For Zr2HfSiC4 (P3m1), we want a lattice parameter c of 11.35 Å (within 0.01 Å) and ask which pressure gives it. Calculations with PBEsol in GPAW were used to find out. The runs were limited to 0, 2.5, 5 and 10 GPa, so no other settings were available to us.

We started at 0 GPa and got 11.39 Å.

So far the value is too high. We know that pressure usually shortens the lattice parameters, so the next step was 2.5 GPa, which gave 11.34 Å. We stopped here, since this result is within the tolerance. In total the search took two runs.